Goal: find, among 10 crystals of space group R3m, a crystal whose band gap is 1.3 eV give or take 0.2 eV. Method: mBJ, code: VASP, one crystal per run. The atomic positions and cell shapes used here were obtained earlier with r2SCAN. We have the mean atomic mass for all candidates in hand. Here it is.

\begin{tabular}{lr}
\hline
candidate & mean atomic mass (u) \\
\hline
MgS & 28 \\
HgPbTeSe & 154 \\
MgTe & 76 \\
LaAlO3 & 43 \\
TlGeI3 & 132 \\
AlGaIn3N5 & 51 \\
MgSe & 52 \\
MgGaInO4 & 39 \\
MgScGaO4 & 29 \\
MgHgTeSe & 108 \\
\hline
\end{tabular}

Earlier results tell us that for crystals of space group R3m, the band gap is mostly smaller when the mean atomic mass is higher. That guides the choice here.

The first candidate is MgScGaO4. Its band gap comes out as 5.3 eV. Above target, so we go to TlGeI3, whose mean atomic mass is higher at 132 u. Result: 1.2 eV. TlGeI3 gives 1.2 eV, within tolerance. We needed two runs to find it.